To find the biaxial strain in the (100) plane at which InAuS3 (C2/c) has a strain normal to the plane of 1.118 %, within 0.200 %, a series of PBE calculations was run in the unnamed plane-wave code. Runs can be performed at -2.4, -1.2, +1.2 and +2.4 %, and at no settings in between.

The search begins at -2.4 %, with a result of 2.159 %. At this point the result is too high. It is known that a crystal that is stretched in a plane usually gets thinner across it. This points the search toward +1.2 %, where the value is -1.034 %. A straight line through the last two runs reaches the target at about -1.2 %. The nearest available setting is -1.2 %, which gives 1.055 %. This meets the target of 1.118 % within the tolerance, so the search stops after three runs.

The table below lists all runs described above, in the order in which they were made.

| strain (%) | normal strain (%) |
|---|---|
| -2.4 | 2.159 |
| 1.2 | -1.034 |
| -1.2 | 1.055 |